The question here is which biaxial strain in the (001) plane brings the maximum zone-centre phonon frequency without LO shift of B2PN (P-4m2) to 915.5 cm⁻¹ within 0.5 cm⁻¹. It is answered with GFN1-xTB calculations in tblite 0.8.0. The choice is limited to -2.4, -1.6, -0.8 and 0 %, because runs were possible only at these settings.

The first run, at 0 %, gives 909.0 cm⁻¹. With the first run at the limit of the range and its value too low, only the settings on the far side were left to try. -0.8 % came next and gave 912.5 cm⁻¹.

A linear estimate from the last two runs puts the target at about -1.49 %, so the next run is at -1.6 %, the nearest setting available. It gives 915.6 cm⁻¹. This meets the target within the tolerance, which ended the search.